Goal: a density of 11.411 g/cm³, within 0.300 g/cm³. Candidates: 13 crystals that contain aluminium. Method: PET-OMat-S in UPET, one candidate per run. The table below gives the known mean atomic mass of each candidate.

\begin{tabular}{lr}
\hline
candidate & mean atomic mass (u) \\
\hline
Al2NiCu2Rh3 (Fmm2) & 69 \\
Al8CoCuRh2 (Cmmm) & 45 \\
Al5NiCuRu3 (Pm) & 56 \\
Al5BP6 (Cm) & 28 \\
TaAl2 (P6\_222) & 78 \\
TiAl3Ni3Mo (R3m) & 50 \\
Al2GaN3 (P-3m1) & 28 \\
AlPb2 (I4/mmm) & 147 \\
AlCuPt (I4mm) & 95 \\
Al4AsN3 (Amm2) & 28 \\
Mg5Al3 (C2) & 25 \\
ZnAl4 (R-3m) & 35 \\
Al4Co2RhRu (Pmm2) & 54 \\
\hline
\end{tabular}

Earlier results for crystals that contain aluminium show that a higher mean atomic mass mostly goes with a higher density. We use this to choose. The calculation for Al8CoCuRh2 comes first. It gives a density of 4.608 g/cm³. This is too low, so we need a higher mean atomic mass. AlCuPt has 95 u. Its result is 11.438 g/cm³. So this is the crystal we wanted. It meets 11.411 g/cm³.